## Biaxial strain in the (001) plane as a route to a target density in W3MoSi7Ge (Cm)

The aim is to find the biaxial strain in the (001) plane at which W3MoSi7Ge (Cm) has a density of 8.86 g/cm³, within 0.02 g/cm³. Each run is a SevenNet-l3i5 calculation in SevenNet 0.13.0. The search is limited to the settings 0, +1.2, +2.4 and +3.6 %, since runs are possible there and nowhere else.

The first setting is 0 %, and it gives 9.11 g/cm³.

So far the result is too high. It is known that stretching a crystal usually lowers its density. This points to +1.2 % as the next setting, which gives 8.98 g/cm³.

By a linear estimate from the last two runs, the target lies at about +2.3 %. The next run uses the nearest setting, +2.4 %, and gives 8.85 g/cm³.

That meets the target within the tolerance, so the search finishes with three runs.

Below is a summary of all the runs, kept in the order in which they were done.

| strain (%) | density (g/cm³) |
|---|---|
| 0 | 9.11 |
| 1.2 | 8.98 |
| 2.4 | 8.85 |